A worked search: shear modulus across crystals of space group C2 that contain oxygen

We have 9 crystals of space group C2 that contain oxygen. We want one with a shear modulus of 78 GPa, give or take 2 GPa. Each candidate is calculated in turn, using r2SCAN in the unnamed plane-wave code. Each candidate's volume per atom is known from earlier calculations. The table lists them.

```
candidate  volume per atom (Å³)
LuYTa2O8                   12.0
ScAlSi2O7                  10.4
ScInSi2O7                  11.8
Ge2CO6                     11.1
Si3SnO8                    15.1
ScGaSi2O7                  10.8
Ge2SnO6                    14.7
Si3CO8                     11.5
LaYNb2O8                   13.1
```

Among crystals of space group C2 that contain oxygen, a larger volume per atom mostly goes with a lower shear modulus. This guides our choice.

First up: Ge2SnO6. We get a shear modulus of 16 GPa. Since the value is too low, a crystal with a smaller volume per atom is chosen next. This is ScAlSi2O7, with 10.4 Å³, and it gives 82 GPa. From a straight line through the last two results, we expect the target near a volume per atom of 10.7 Å³. Among those left, ScGaSi2O7 is nearest, with 10.8 Å³. There we get 78 GPa. That is our crystal. In total we made three runs.